At which number of layers does the minimum direct gap of WSe2 (P6_3/mmc) come to 1.62 eV, within 0.01 eV? This is determined from rev-vdW-DF2 calculations carried out in VASP 6.6.1. Runs can be performed at 1, 2, 3 and 5 layers and at no other settings.

At 3 layers, the first calculation yields 1.55 eV.
As the result is too low and its dependence on the setting is not yet known, a second run follows at 5 layers, which yields 1.53 eV.
As the previous step increased the distance from the target, the next run is made at 1 layer, on the opposite side, with the result 1.62 eV.
The result is within the tolerance, so the search is complete after three runs.